The task is to find, among 10 crystals of three elements, a crystal with a band gap of 2.404 eV, to within 0.200 eV, calculating one candidate at a time with PBE0 in PySCF 2.15.1. The geometries used here come from an earlier relaxation with PBEsol.

We already know the mean atomic mass of all the candidates:

| candidate | mean atomic mass (u) |
|---|---|
| CdHgS2 (Pmn2_1) | 94 |
| HfGeO4 (Cmmm) | 53 |
| Ge3SnSe4 (Cmmm) | 82 |
| CdSnS2 (R-3m) | 74 |
| LiInS2 (P3m1) | 46 |
| GaInSb2 (P-4m2) | 107 |
| CdPbS2 (P-4m2) | 96 |
| ScGaN2 (P3m1) | 36 |
| Cs3RbH4 (Pm-3m) | 61 |
| TiSiO4 (F-43m) | 23 |

Among earlier results for crystals of three elements, those with a higher mean atomic mass mostly have a smaller band gap, so that is what guides the choice here.

Our first pick is GaInSb2. It comes out at 0.000 eV.

We're below the target, so we pick CdSnS2, whose mean atomic mass of 74 u is lower. That gives 1.283 eV.

Drawing a straight line through the last two points, the target should sit near a mean atomic mass of 45 u. The closest remaining candidate is LiInS2, at 46 u, which gives 2.298 eV.

That matches the target of 2.404 eV, so this is the crystal the search was after.